### Selecting from crystals of space group I4/mmm that contain oxygen on the basis of density

Here 13 crystals of space group I4/mmm that contain oxygen are searched for a density of 7.2 g/cm³, within 0.1 g/cm³, with one candidate at a time calculated by optB88-vdW in CP2K. Already known for each candidate is the mean atomic mass, given in the following table.

```json
[
  {"candidate": "Ba2HfO4", "mean atomic mass (u)": 74},
  {"candidate": "Ba2TiO4", "mean atomic mass (u)": 55},
  {"candidate": "Sr2ZrO4", "mean atomic mass (u)": 47},
  {"candidate": "BaO2", "mean atomic mass (u)": 56},
  {"candidate": "Ba3Zr2O7", "mean atomic mass (u)": 59},
  {"candidate": "Sr2MoO4", "mean atomic mass (u)": 48},
  {"candidate": "Sn2Pb3O7", "mean atomic mass (u)": 81},
  {"candidate": "Sr2HfO4", "mean atomic mass (u)": 60},
  {"candidate": "Ba2PbO4", "mean atomic mass (u)": 78},
  {"candidate": "Sr2Ti2Sb2OF2", "mean atomic mass (u)": 63},
  {"candidate": "Sr2TiO4", "mean atomic mass (u)": 41},
  {"candidate": "Ba2ZrO4", "mean atomic mass (u)": 61},
  {"candidate": "Ba2SnO4", "mean atomic mass (u)": 65}
]
```

The choice is guided by earlier results for crystals of space group I4/mmm that contain oxygen: in these, a higher mean atomic mass mostly comes with a higher density.

For Ba2SnO4, the first candidate, the result is 6.3 g/cm³.

Since the result is too low, the next candidate has a higher mean atomic mass. This is Ba2HfO4, at 74 u, and it gives 7.2 g/cm³.

Since this is within the tolerance of the target value, this crystal is the one that was looked for, found after two runs.